Finding the biaxial strain in the (10-10) plane that gives SiPbC2 (P3m1) the wanted minimum direct gap

Here we search for the biaxial strain in the (10-10) plane at which the minimum direct gap of SiPbC2 (P3m1) equals 1.185 eV to within 0.010 eV, using G0W0@PBE in VASP 6.6.1. The crystal structures used here had been relaxed beforehand with PBE. The settings we can compute are limited to -1.5, -1, -0.5 and 0 %.

At 0 %, the first run gives 1.115 eV. A first run at the outermost setting gave a value that was too low. The only way to go from there is toward the other end, so we tried -0.5 % next and got 1.184 eV. That falls within the tolerance, which finishes the search after two runs.